We want the pressure at which VO2 (rutile) has a shortest interatomic distance of 1.892 Å. A tolerance of 0.001 Å is allowed. The runs use PBEsol in the unnamed code. The available settings are -2, -1, 0, 0.3, 0.7, 1.5, 3, 5, 7.5 and 10 GPa. No other values can be run.

The first run is at 0 GPa. It gives 1.905 Å. The value so far is too high. Since pressure usually brings the atoms closer together, the next setting is 3 GPa. It gives 1.899 Å. The last two runs define a straight line. It meets the target at roughly 6.50 GPa. At 7.5 GPa, the nearest setting, we get 1.892 Å. That is close enough to 1.892 Å. We stop here.

The table sums up the runs. The rows follow the order of calculation.

```
pressure (GPa)  shortest distance (Å)
0                               1.905
3                               1.899
7.5                             1.892
```